Ge3SnSe4 (Pm): setting the effective hole mass by biaxial strain in the (001) plane

For Ge3SnSe4 (Pm), runs with rev-vdW-DF2 in VASP 6.6.1 search for the biaxial strain in the (001) plane that brings the effective hole mass to 0.381 mₑ, within 0.003 mₑ. Runs are possible only at -0.75, 0, +0.75 and +1.5 %.

At 0 %, the first run gives 0.387 mₑ.

Since the value is too high and a single run cannot tell the direction, -0.75 % is tried next, giving 0.370 mₑ.

No setting meets the tolerance. The neighbouring settings -0.75 % and 0 % bracket the target of 0.381 mₑ, but neither result lies close enough. Closest is 0 %, at 0.387 mₑ. A straight line between the two results reaches the target at about -0.26 %.